# Dependence of the band gap of Ca3SbN (Pm-3m) on pressure

Using PBEsol in Quantum ESPRESSO 7.5, we search for the pressure at which Ca3SbN (Pm-3m) has a band gap of 0.28 eV, to within 0.01 eV. Calculations are available only at 0, 1.5, 3 and 4.5 GPa.

The calculation at 3 GPa, the starting point, gives 0.24 eV. The value is too low. One run cannot indicate the direction, so we add a second run at 1.5 GPa, which gives 0.29 eV.

With this, the search for 0.28 eV is complete after two runs. By interpolating between the runs, we estimate that exactly 0.28 eV corresponds to about 1.80 GPa.